Among 14 films that contain silicon, I am looking for one with an electron affinity of 2.12 eV, within 0.08 eV. I calculate the electron affinity one candidate at a time with PBE in GPAW 26.7.0.

I start from earlier calculations, which give the band gap for every candidate:

```
candidate        crystal structure              film  band gap (eV)
SiGe2C(11-20)                 P3m1             7.2 Å           0.21
MgSiAs2(110)                 I-42d            10.5 Å           0.93
SrGaSiH(11-20)                P3m1             8.4 Å           0.70
Si3Ge(100)                    P2/m   6.4 Å, H-capped           1.34
TiSiC2(10-10)               P6_3mc            14.0 Å           0.51
SiGe3(11-20)                  P3m1  10.0 Å, H-capped           1.13
Si3Ge2Sn(11-20)               P3m1   8.1 Å, H-capped           1.17
HfSiC2(11-20)                  R3m             8.3 Å           0.73
ZrSiO4(001)                 I4_1/a             8.0 Å           4.00
SiCO4(110)                  C222_1             4.5 Å           6.39
ZrSiC2(11-20)               P6_3mc             8.3 Å           0.97
Si3SnC4(11-20)                P3m1             6.4 Å           0.75
SiC(110)               zinc blende   4.6 Å, H-capped           2.71
SiSn(11-20)                   P3m1   4.3 Å, H-capped           1.81
```

Earlier results for films that contain silicon indicate that the electron affinity tends to be smaller when the band gap is larger, so I chose candidates with this in mind. First I calculated HfSiC2(11-20), and the electron affinity is 3.03 eV. Above target, so the next candidate is SiC(110), with a larger band gap of 2.71 eV. It gives 2.53 eV. A straight line through the last two results puts the target at a band gap of about 4.33 eV. Of the remaining candidates, ZrSiO4(001) comes nearest (4.00 eV), and it gives 3.37 eV. The result for ZrSiO4(001) moved away from the target, against the rule of thumb, so the band gap is not all that counts. I continue the search. Since the result is too high, I moved to SiCO4(110), whose band gap is larger at 6.39 eV. The result is 2.16 eV. I therefore ended the search here, since this is the crystal I set out to find.